Our aim is a density of 7.23 g/cm³ for SnPb2Se2S (P3m1), within 0.01 g/cm³, by choosing the biaxial strain in the (11-20) plane. We find the right setting through MACE-MPA-0 calculations done with MACE 0.3.16. Calculations can be run only at the settings -2.4, -1.6, -0.8 and 0 %.

We begin at 0 %, which gives 7.04 g/cm³. We know that stretching a crystal usually lowers its density. With the current value too low, this points to -0.8 % as the next setting, and the run there gives 7.10 g/cm³. Fitting a straight line to the last two points, we expect the target at roughly -2.53 %. The closest available choice, -2.4 %, yields 7.23 g/cm³. That lies close enough to the target of 7.23 g/cm³, and the search is complete after three runs.